Tuning the band gap of TaSbO5 (Pm) by biaxial strain in the (001) plane

At which biaxial strain in the (001) plane does the band gap of TaSbO5 (Pm) come to 1.63 eV, within 0.03 eV? I used PBE calculations in GPAW to find out. Before the calculations, the crystal structures had been relaxed with PBEsol. Only the settings -4.5, -3, -1.5 and 0 % are open to calculation here.

The first run, at 0 %, gives 1.08 eV. The first run was at an extreme setting and gave a value that was too low. Only settings on one side of it remain, so I continued with -3 %, which gives 1.64 eV. That result lies close enough to the target of 1.63 eV, and the search stops after two runs. Interpolated between the runs, the value of exactly 1.63 eV lies at about -2.95 %.